Calculations with AM05 in SIESTA 5.4.2 are used to identify which of 17 crystals of three elements reaches a maximum zone-centre phonon frequency without LO shift of 461.2 cm⁻¹, within 30.0 cm⁻¹, by taking the candidates one at a time.

Before the search begins, it helps to recall the volume per atom of each candidate, which earlier calculations have already provided. These values are given in the following table.

```
candidate,structure,volume per atom (Å³)
SrCu2S2,I4/mmm,17.38
Cd3PbSe4,Amm2,31.37
ZnGeN2,R3m,11.66
TaNbC2,P4/mmm,10.95
CaPd2P2,I4/mmm,16.35
ZnAl4Cu,I422,15.11
NbAlO4,Pnc2,10.13
RbIO4,F-43m,25.30
Al2SbP,P-4m2,24.92
WMoN2,P3m1,11.58
Ca3BiCl3,Pm-3m,30.26
AlInO3,R3m,11.10
Li2GeN2,I4/mmm,15.11
RbBiO2,C2/c,21.77
MgZnO2,R3m,12.01
CdZnS2,P3m1,22.37
KHgAs,P6_3mc,32.91
```

Since earlier results for crystals of three elements show that a larger volume per atom mostly goes with a lower maximum zone-centre phonon frequency without LO shift, the volume per atom of each candidate serves as a guide in choosing which one to try. The first candidate is Ca3BiCl3, and its maximum zone-centre phonon frequency without LO shift comes out as 251.0 cm⁻¹. The result falls short of the target. We therefore choose CdZnS2, with its smaller volume per atom of 22.37 Å³, and the calculation gives 321.2 cm⁻¹. Being below the target, the result points toward a smaller volume per atom, so we calculate SrCu2S2 (17.38 Å³) and find 308.8 cm⁻¹. SrCu2S2 brings the value further from the target, contrary to the guide. The volume per atom is therefore not all that counts, and the search continues. Because the last value is too low, the next candidate should have a smaller volume per atom. ZnGeN2, at 11.66 Å³, is chosen and yields 761.4 cm⁻¹. That result is too high, so a crystal with a larger volume per atom comes next: CaPd2P2, whose volume per atom is 16.35 Å³. It gives 466.2 cm⁻¹. Because this result meets the target of 461.2 cm⁻¹ within the tolerance, this crystal is the one the search was after.